# Tuning the band gap of Pb3O4 (Pbam) by strain along [010] under uniaxial stress

This entry seeks the strain along [010] under uniaxial stress at which Pb3O4 (Pbam) has a band gap of 0.90 eV. A deviation of 0.01 eV is accepted. The runs use PBEsol in the unnamed plane-wave code. Runs are available only at the following settings: 0, +1.5, +3 and +4.5 %.

Run one is at 0 %. It gives 0.93 eV. The opening run used the extreme setting at one end. Its value lay above the target. The remaining candidates all lie on one side of it. Of these, +3 % comes next. It yields 0.87 eV.

A straight line through the two latest points reaches the target at roughly +1.5 %. The setting +1.5 % comes closest. The run there gives 0.90 eV. The tolerance is met. The search is complete after three runs.

The table below lists all runs in the order in which they were made.

```
strain (%),band gap (eV)
0,0.93
3,0.87
1.5,0.90
```